### AlCl3 (C2/m): finding the biaxial strain in the (001) plane that gives a chosen strain normal to the plane

This section determines the biaxial strain in the (001) plane at which AlCl3 (C2/m) attains a strain normal to the plane of 0.67 %, with a tolerance of 0.07 %. All runs use PBEsol+D3 in GPAW. Runs are possible at -2, -1, +1 and +2 % and at no other setting.

The first run, at +1 %, gives −0.35 %. The current value is too low. Since a crystal that is stretched in a plane usually gets thinner across it, the setting should move accordingly. The next run uses −2 %. Its value is 0.70 %. This meets the target of 0.67 % within the tolerance. The search stops after two runs.